It was to be determined which of 11 crystals of space group I-4m2 has a minimum optical phonon frequency of 58 cm⁻¹ within 4 cm⁻¹. Candidates were calculated one after the other using VASP 6.6.1 at the PBEsol level. For each candidate, the bulk modulus was determined in earlier calculations. These values are listed in the following table.

| candidate | bulk modulus (GPa) |
|---|---|
| ZrHfSi2O8 | 227.78 |
| Si2Sn | 70.46 |
| Be4CdTe5 | 55.84 |
| NaLiLu2O4 | 119.62 |
| In2CuAsTe2 | 52.49 |
| GaB2P3 | 132.79 |
| Li2LuInO4 | 101.88 |
| GaB2PN2 | 214.40 |
| ZnCd2Te2S | 50.16 |
| MgZn2Te2Se | 48.68 |
| AlIn2As2N | 79.05 |

The selection is guided by earlier results for crystals of space group I-4m2, in which a higher bulk modulus mostly went with a higher minimum optical phonon frequency. The calculations began with ZnCd2Te2S, whose minimum optical phonon frequency came out as 37 cm⁻¹. Since the last result was too low, a candidate with a higher bulk modulus was taken. For Si2Sn (70.46 GPa), 61 cm⁻¹ was obtained. This crystal is therefore the one that was sought, and the search is ended.